At which strain along [111] under uniaxial stress does the mean nearest-neighbour distance of SrS (rock salt) come to 2.992 Å, within 0.001 Å? Calculations with PBEsol in VASP answer the question. The data set contains runs at -1.2, 0, +1.2 and +2.4 % only.

Starting at 0 %, the calculation gives 2.988 Å.
The value so far is too low. Since stretching a crystal usually moves its atoms apart, the search moves to +1.2 %, which gives 2.994 Å.
Between 0 % and +1.2 % the result passes the target of 2.992 Å, but both values stay outside the tolerance and no further setting is available. The best result is 2.994 Å, at +1.2 %. A straight line through the two results reaches the target at about +0.8 %.